At which thickness of a film with (10-10) faces does the mean nearest-neighbour distance of Pb3SeS2 (P-3m1) come to 2.80 Å, within 0.01 Å? This is determined from PBEsol calculations carried out in GPAW 26.7.0. The available runs are restricted to 3.7, 7.3, 11 and 14.6 Å, and no intermediate settings can be computed.

The first run, at 11 Å, gives 2.76 Å.

The first result lies below the target, but the direction in which to proceed cannot be inferred from one run. At 14.6 Å, the value is 2.80 Å. Since this is within the tolerance, the search terminates here, having required two runs.